We seek the biaxial strain in the (10-10) plane at which Mg2Zn2SeS3 (P3m1) has a mean nearest-neighbour distance of 2.4295 Å, to within 0.0010 Å, and determine it with MACE-MPA-0 calculations in MACE. Only a discrete set of settings can be examined here, namely 0, +0.8, +1.6 and +2.4 %.

A first calculation at 0 % yields 2.4143 Å. It helps here to recall that stretching a crystal usually moves its atoms apart. The value obtained so far is too low, so the next run uses +0.8 %, on the side this indicates, and yields 2.4215 Å. A straight line through the last two points meets the target at about +1.69 %. The nearest available setting, +1.6 %, yields 2.4291 Å. With this result inside the tolerance, the search is complete. It took three runs.